To find out which strain along [100] under uniaxial stress brought the volume per atom of SiGe (Imm2) to 21.304 Å³ (within 0.020 Å³), I did a series of calculations in UPET with PET-MAD-S 1.6. The calculations could only be run at -1.6, -0.8, 0, +0.8 and +1.6 %.

At -1.6 %, the first result was 21.216 Å³.
With the result too low, I used the fact that stretching a crystal usually gives it more volume to pick the side of the next step. 0 % gave 21.401 Å³.
The last two runs, joined by a straight line, pointed to about -0.84 %. The closest setting I could use was -0.8 %, and it gave 21.309 Å³.
Since that was close enough to 21.304 Å³, no further runs were needed.